**Pressure as a means of fixing the lattice parameter a of CaCuO2 (P4/mmm)**

The question is at which pressure the lattice parameter a of CaCuO2 (P4/mmm) comes to 3.735 Å to within 0.005 Å. It is answered by calculations with r2SCAN in the unnamed plane-wave code. Only the settings 0, 5, 10 and 20 GPa are available for the calculations.

First setting: 0 GPa. Result: 3.833 Å. The current result is too high. It is known that pressure usually shortens the lattice parameters, so the search moves to 5 GPa, where the value is 3.803 Å. Estimate (straight line through the last two runs): about 16.3 GPa. Next run at 20 GPa, nearest available. Result: 3.734 Å. This is within the tolerance, and the search ends.

For reference, the complete set of runs is given below in the order of execution.

| pressure (GPa) | a (Å) |
|---|---|
| 0 | 3.833 |
| 5 | 3.803 |
| 20 | 3.734 |